# A search over crystals that contain yttrium for a given elastic constant C44

Calculations with r2SCAN in the unnamed code are used to identify which of 11 crystals that contain yttrium has an elastic constant C44 of 158 GPa, to within 5 GPa. They are done one candidate at a time. For each candidate, the mean nearest-neighbour distance has already been calculated. These values are collected in the following table.

| candidate | mean nearest-neighbour distance (Å) |
|---|---|
| Y3Sc2InSb6 (P3m1) | 3.014 |
| Y2Sc5GaN8 (P4/mmm) | 2.221 |
| La3YN (Pm-3m) | 2.837 |
| LuYCu2 (Heusler) | 2.957 |
| YAlN2 (P4/mmm) | 2.283 |
| Y2Sc5InN8 (P4/mmm) | 2.287 |
| YIn2N3 (P-3m1) | 2.364 |
| YIn (CsCl type) | 3.251 |
| YAgGe (P-62m) | 2.808 |
| Y2Sc5AlN8 (P4/mmm) | 2.199 |
| Y3CdN (Pm-3m) | 2.611 |

Earlier results for crystals that contain yttrium show that those with a larger mean nearest-neighbour distance mostly have a lower elastic constant C44. This guides the choice of the next candidate.

1. We begin with La3YN, which gives 35 GPa.
2. The result falls short of the target. The next candidate therefore has a smaller mean nearest-neighbour distance: Y2Sc5AlN8 (2.199 Å), which gives 157 GPa.

With this value the target of 158 GPa is met within the tolerance, and this crystal is taken as the one sought.